Adjustment of biaxial strain in the (11-20) plane to reach a prescribed density for InCuO2 (R-3m)

Sought is the biaxial strain in the (11-20) plane at which InCuO2 (R-3m) has a density of 6.362 g/cm³, within 0.007 g/cm³. Calculations with PBEsol in the unnamed plane-wave code are used. Only 0, +0.75, +1.5 and +2.25 % are supported as settings for new runs.

At 0 %, a value of 6.404 g/cm³ is obtained. It is known that stretching a crystal usually lowers its density. With the current value too high, +0.75 % was therefore chosen next, and 6.358 g/cm³ was obtained. The target of 6.362 g/cm³ is thus met within the tolerance, and the search is concluded after two runs. Interpolation between the runs places exactly 6.362 g/cm³ at about +0.685 %.